**Finding a crystal of the desired formation energy among crystals that contain phosphorus**

In this section, 8 crystals that contain phosphorus were searched for one with a formation energy of −0.7033 eV/atom to within 0.0200 eV/atom. The runs were made one after another with PBE in VASP. Earlier calculations had already given the volume per atom for every candidate. These values are collected below.

```
candidate           volume per atom (Å³)
In4As3P (P-43m)                   28.792
Al2GaInP4 (P-4m2)                 22.129
AlGa3AsP3 (Cm)                    21.517
ZrPdP2 (P4/nmm)                   16.086
Au2PTe3I2 (Pm)                    30.631
K2Cd2SbP (P3m1)                   36.081
EuZnAlP2 (P2_1/m)                 19.852
Al8Sb3As2P3 (P3m1)                24.828
```

In choosing among the candidates, use was made of earlier results for crystals that contain phosphorus: those with a larger volume per atom had mostly shown a higher formation energy.

The first crystal calculated was Al2GaInP4. Its formation energy came out at −0.4636 eV/atom. The result exceeded the target, and a candidate with a smaller volume per atom was chosen, ZrPdP2 at 16.086 Å³. This gave −0.8411 eV/atom. By a linear estimate through the last two results, the target lay at a volume per atom of about 18.292 Å³. Of those not yet calculated, EuZnAlP2, at 19.852 Å³, came closest. It gave −0.7111 eV/atom. This result met the target of −0.7033 eV/atom within the tolerance, so the crystal sought had been identified after three runs.